## Search of crystals of space group R3m for a given density of states near the Fermi level

Goal: among 9 crystals of space group R3m, find one with a density of states near the Fermi level of 0.37 states/eV per atom, within 0.02 states/eV per atom. Density of states near the Fermi level is calculated one candidate at a time with PBE+D4 in CP2K 2026.2. Volume per atom of the candidates, from earlier calculations:

```
candidate,volume per atom (Å³)
BiSe3,25.247
BiTe3,32.352
GaInO2,15.523
SrAg4SbAs,21.792
BiS3,24.142
GaSbTeSe2,25.316
Al2B2AsN3,10.201
Li2Zn,16.153
TlAuP2,23.970
```

Earlier results for crystals of space group R3m show that a larger volume per atom mostly comes with a higher density of states near the Fermi level. This guides the choice of candidate.

Al2B2AsN3 is run first and gives 0.10 states/eV per atom. The result is below target, so Li2Zn, with a larger volume per atom of 16.153 Å³, is next. It gives 0.38 states/eV per atom. This crystal is the one the search was looking for.